Calculations with PBEsol, run in Quantum ESPRESSO 7.5, are used to find the share of S replaced by Se at which ScS (rock salt) has a density of 4.9 g/cm³ to within 0.1 g/cm³. No settings other than 0, 25, 50, 75 and 100 % are available for calculation.

First run: 5.2 g/cm³ at 100 %. An extreme setting was tried first and gave too high a value. The remaining options all lie on one side, so 75 % comes next: 4.9 g/cm³. This is within the tolerance, so the search ends.